Finding a target band gap within crystals that contain selenium

Using PBE+D3 in VASP 6.6.1, we calculate the band gap of 11 crystals that contain selenium one by one until a value of 3.54 eV, within 0.10 eV, is found. Relaxation of the crystal structures had been carried out earlier, with PBEsol.

Each candidate's mean atomic mass is available beforehand and is shown below.

| candidate | structure | mean atomic mass (u) |
|---|---|---|
| CdHgSeS | R3m | 106 |
| Li3InSe2 | Cmme | 49 |
| CdSeO3 | Pnma | 48 |
| Zn2SeS | R3m | 60 |
| ZnCdSe2O6 | P2_1/c | 43 |
| KLiAg6Se4 | Cm | 84 |
| Hg2TeSe | R3m | 152 |
| CdHgTeSe | R3m | 130 |
| Zn3CdSe4O12 | P-1 | 41 |
| Zn2CdTe2Se | P3m1 | 96 |
| Cd5TeSe2S2 | I-4m2 | 91 |

Earlier results for crystals that contain selenium show that those with a higher mean atomic mass mostly have a smaller band gap. This tendency guides the choice among the candidates. The search begins with ZnCdSe2O6. Its band gap is 3.40 eV. This is too low, so a crystal with a lower mean atomic mass comes next: Zn3CdSe4O12, whose mean atomic mass is 41 u. It gives 3.48 eV. This value agrees with the target of 3.54 eV within the tolerance, so this crystal is the one looked for.